Matching the mean nearest-neighbour distance of SrHfMn2Ga10 (Pmmm) to a target by changing the biaxial strain in the (001) plane

The aim is to find the biaxial strain in the (001) plane at which SrHfMn2Ga10 (Pmmm) has a mean nearest-neighbour distance of 2.5347 Å, to within 0.0010 Å. Calculations use LDA in GPAW. Only the settings -1.2, 0, +1.2 and +2.4 % can be used.

The first run, at 0 %, gives 2.5464 Å. The last result is too high, and stretching a crystal usually moves its atoms apart. The next setting is -1.2 %. It yields 2.5349 Å. This is within the tolerance, so the search ends.